## Which of the films that contain tellurium has the wanted electron affinity

Which of 8 films that contain tellurium comes to an electron affinity of 3.76 eV, within 0.02 eV, is found by calculating the candidates one after another with PBEsol in GPAW.

Earlier calculations already provide the band gap of each candidate, as listed below.

| candidate | crystal structure | film | band gap (eV) |
|---|---|---|---|
| Ge5Te3S2(010) | Cm | 6.0 Å | 0.5 |
| NaLiGa2Te4(100) | I-4 | 6.8 Å | 1.4 |
| ZnHgTeSe(11-20) | P3m1 | 4.3 Å | 2.0 |
| PbTe(110) | rock salt | 11.5 Å | 0.2 |
| LiGaTe2(11-20) | R3m | 8.7 Å | 1.1 |
| Cd3TeSeS(010) | Cm | 4.3 Å | 2.0 |
| HgTe(110) | zinc blende | 4.6 Å | 1.3 |
| Cd4Te2SeS(010) | Cm | 11.0 Å | 1.2 |

Previous results for films that contain tellurium point to a pattern. Those with a larger band gap tend to have a smaller electron affinity, and this pattern steers the search.

1. The first candidate is Cd3TeSeS(010), whose electron affinity comes out at 3.68 eV.
2. The last result lies below the target, which calls for a smaller band gap. The candidate NaLiGa2Te4(100), at 1.4 eV, yields 3.77 eV.

This result is within the tolerance, and so this crystal is the answer to the search.